# Searching among crystals that contain lead for a given Young's modulus

Which of 8 crystals that contain lead has a Young's modulus of 28.45 GPa, within 2.00 GPa? The Young's modulus is calculated with LDA in GPAW, one candidate at a time. Earlier calculations give the volume per atom of each candidate:

```
candidate         structure  volume per atom (Å³)
RbPbI3     cubic perovskite                  45.9
Li2AgPb               F-43m                  17.4
SnPb3            Cu3Au type                  28.2
CsPbBr3    cubic perovskite                  38.2
CsPbCl3    cubic perovskite                  33.4
CsPbI3     cubic perovskite                  46.1
CdPb2Se3              P-3m1                  25.3
SiGe2Pb               P-4m2                  25.2
```

The choice is guided by earlier results for crystals that contain lead: where the volume per atom is larger, values of Young's modulus are mostly lower.

Calculated first, Li2AgPb gives 56.44 GPa. The value is too high, so SnPb3 is tried next for its larger volume per atom of 28.2 Å³. It gives 35.89 GPa. Through the last two results, a straight line meets the target near a volume per atom of 32.1 Å³. CsPbCl3, with 33.4 Å³, is closest of those left and gives 28.99 GPa. That meets the target of 28.45 GPa, and the search stops after three runs.